## Finding the share of Sc replaced by La that gives Sc (hcp) the wanted lattice parameter c

For Sc (hcp), we search for the share of Sc replaced by La that gives a lattice parameter c of 6.0374 Å, within 0.0400 Å. Each run uses r2SCAN in the unnamed code. We pick the answer from 0, 12.5, 50, 87.5 and 100 %, because those are the only settings we can run.

At 50 %, the first calculation yields 5.6053 Å. Since the value is too low and one point gives no direction, we add a run at 0 %, which yields 5.1915 Å. That step takes us away from the target, so we go the other way, to 87.5 %, and obtain 5.9405 Å. From the last two runs, a linear estimate gives about 99 %. The nearest setting we can use is 100 %, and it gives 6.0319 Å. This meets the target of 6.0374 Å within the tolerance, which ends the search after four runs.